Finding the biaxial strain in the (111) plane that gives NaF (rock salt) a wanted strain normal to the plane

Calculations with PBE in VASP are used to determine the biaxial strain in the (111) plane at which the strain normal to the plane of NaF (rock salt) comes to 1.4 %, within a tolerance of 0.1 %. Runs can be made at -2, -1, +1 and +2 %, but not at values in between or beyond these.

Starting at +1 %, we obtain -0.7 %.
The result up to this point is too low. It is known that a crystal that is stretched in a plane usually gets thinner across it, so the setting has to be shifted accordingly, and with -1 % the calculation gives 0.7 %.
A straight line through the last two runs reaches the target at about -2.0 %. The nearest available setting is -2 %, and there the result is 1.4 %.
The result is close enough to the target value of 1.4 % to fall within the tolerance, and the search is complete after three runs.